**Finding the biaxial strain in the (0001) plane that gives BN (P6_3/mmc) a chosen volume per atom**

This search looks for the biaxial strain in the (0001) plane that gives BN (P6_3/mmc) a volume per atom of 8.506 Å³, to within 0.040 Å³. Each run is an LDA calculation in CP2K. Calculations are available only at -4.5, -3, -1.5 and 0 %.

At 0 %, the first result is 8.785 Å³. The last result was too high. In general, stretching a crystal usually gives it more volume. This led to −3 % as the next setting, with a result of 8.219 Å³. A straight line through the last two runs reaches the target at about −1.5 %. The nearest available setting is −1.5 %. It gives 8.501 Å³. This is close enough to the target. The search took three runs in all.